Among 13 crystals that contain hydrogen, one with a volume per atom of 39.83 Å³ to within 1.00 Å³ was sought. Candidates were calculated one at a time with PBEsol in VASP.

Already available for all candidates is the mean atomic mass, as listed here.

| candidate | mean atomic mass (u) |
|---|---|
| GeSnH6 (I4/m) | 25 |
| SnH2 (P2_1) | 40 |
| CdH2 (fluorite) | 38 |
| BaTeH6 (R-3) | 34 |
| NbH (I4/mmm) | 47 |
| CsH (zinc blende) | 67 |
| BH8C2N (P-1) | 5 |
| CsH (P6_3mc) | 67 |
| TiH (NiAs type) | 24 |
| CaSiH6 (I4/m) | 9 |
| MgH2 (P1) | 9 |
| K2AuH3 (P-3m1) | 46 |
| NaMoH6 (Fm-3m) | 16 |

The choice of candidates was guided by earlier results for crystals that contain hydrogen, in which those with a higher mean atomic mass mostly show a larger volume per atom. Calculation starts with GeSnH6, which gives 13.14 Å³. Below target. Next is CsH (P6_3mc), chosen for its higher mean atomic mass (67 u), with the result 39.69 Å³. Because this result lies within the tolerance, this crystal is the one sought, identified after two runs.